Looking among crystals of space group Cm for a set volume per atom

A volume per atom of 10.866 Å³, to within 0.700 Å³, is wanted from among 12 crystals of space group Cm. The volume per atom is worked out in UPET with PET-OMat-S, one crystal at a time.

The table lists the mean atomic mass of each candidate, which is already known.

| candidate | mean atomic mass (u) |
|---|---|
| Si2Sn3 | 82.46 |
| HfSeS | 96.51 |
| Zn5Se2S3 | 58.10 |
| MgIn2As | 82.22 |
| Ga2In4As3P3 | 76.37 |
| In6SbAs2P3 | 87.79 |
| Ti2TaNb3N6 | 53.29 |
| Ge4SnTe4S | 95.17 |
| Cd4Te2SeS | 101.98 |
| Ta3VN4O4 | 59.48 |
| Si3Ge13 | 64.28 |
| Al5In3Bi2Sb4P2 | 90.39 |

Earlier results for crystals of space group Cm show that those with a higher mean atomic mass mostly have a larger volume per atom. This guides the choice here, though the rule is drawn from crystals of space group Cm only.

First candidate: Ge4SnTe4S. It gives 28.109 Å³. Above the target, so the search moves to a lower mean atomic mass. Ti2TaNb3N6, with 53.29 u, gives 10.616 Å³. This is the crystal in question, and the search ends.